## Finding a target Fermi velocity among crystals that contain iron

This page records a search among 9 crystals that contain iron for a Fermi velocity of 3.053 ×10⁵ m/s, within 0.050 ×10⁵ m/s. Each candidate is calculated in turn with LDA in SIESTA. The crystal structures had been relaxed with PBE before these calculations.

The candidates are listed with their known mean atomic mass.

| candidate | mean atomic mass (u) |
|---|---|
| Fe2PdPt (Pmmm) | 103.3 |
| MnFeTe2 (P-3m1) | 91.5 |
| FeNi3 (Cu3Au type) | 58.0 |
| Fe2NiPt (Cmmm) | 91.4 |
| FeCoNi2 (Cmmm) | 58.0 |
| FePd (R-3m) | 81.1 |
| FeCoPd2 (Cmmm) | 81.9 |
| Ti2MnFe (P4/mmm) | 51.6 |
| FeCoB2 (Amm2) | 34.1 |

For crystals that contain iron, earlier results indicate that the Fermi velocity is mostly higher when the mean atomic mass is higher. This trend was applied when selecting candidates.

FeCoNi2 is calculated first, and its Fermi velocity comes out as 2.894 ×10⁵ m/s. Too low a value is found, so the search moves to a higher mean atomic mass. For FeCoPd2, with 81.9 u, 2.696 ×10⁵ m/s is obtained. For FeCoPd2, the value moved away from the target, contrary to the rule of thumb. The mean atomic mass is therefore not the only factor, and the search goes on. Since the value is too low, a higher mean atomic mass is looked for. MnFeTe2 (91.5 u) is chosen and gives 3.032 ×10⁵ m/s. With this, the sought crystal is found, and no further candidates were calculated.